Search for a prescribed minimum direct gap among crystals of space group Pm

This search identifies, among 11 crystals of space group Pm, a crystal whose minimum direct gap equals 0.83 eV within 0.07 eV, calculating one candidate at a time (rVV10, the unnamed code). Each candidate's volume per atom, taken from earlier calculations, is listed in the table.

| candidate | volume per atom (Å³) |
|---|---|
| Pb4Te2SeS | 33.27 |
| HfTiS6 | 20.10 |
| Ge2Pb2TeSe2S | 28.65 |
| Na2C2SN2O | 16.81 |
| HfTiO6 | 11.10 |
| Sn4Te2SeS | 31.22 |
| Ge4Te2SeS | 27.09 |
| Ge4Se3S | 24.40 |
| Ge2Sn2Se3S | 26.23 |
| SnPb5O6 | 20.43 |
| Cu2C2SN2O | 16.09 |

Among crystals of space group Pm, a larger volume per atom has mostly gone with a smaller minimum direct gap in earlier results, and this guides the search. The calculation begins with Na2C2SN2O and yields 3.81 eV. This is too high, so a crystal with a larger volume per atom follows: Pb4Te2SeS (33.27 Å³), giving 0.58 eV. Linear estimation suggests a volume per atom of about 32.00 Å³. Among those left, Sn4Te2SeS (31.22 Å³) is closest, with a result of 0.79 eV. This crystal is the one sought, and the search ends.